Target: mean nearest-neighbour distance of 2.139 Å for TaNbCN (Cm), within 0.003 Å. Setting to vary: thickness of a film with (010) faces. Calculations with PBE in Quantum ESPRESSO. Settings are limited to 4.5, 6, 7.5 and 9 Å. Other values cannot be run.

Started at 6 Å. Result: 2.109 Å. Too low. One run does not show which way to go. Second run at 4.5 Å: 2.096 Å. Wrong direction. Next: 7.5 Å, on the other side. It gives 2.138 Å. That is within the tolerance. We stop here.